For LuAgS2 (I4_1/amd), we look for the biaxial strain in the (100) plane that gives a volume per atom of 19.946 Å³, accepting a deviation of 0.040 Å³. The runs are done with the unnamed code at the PBEsol level. The runs can only be carried out at the following settings: -1.6, -0.8, 0, +0.8 and +1.6 %.

We start at 0 % and obtain 20.150 Å³. Known from physics: stretching a crystal usually gives it more volume. With the current value too high, the search moves to -1.6 % and obtains 19.719 Å³. A straight line through the two latest points gives about -0.76 %. We run the nearest available setting, -0.8 %, and get 19.933 Å³. The target is reached within the tolerance after three runs, and the search is complete.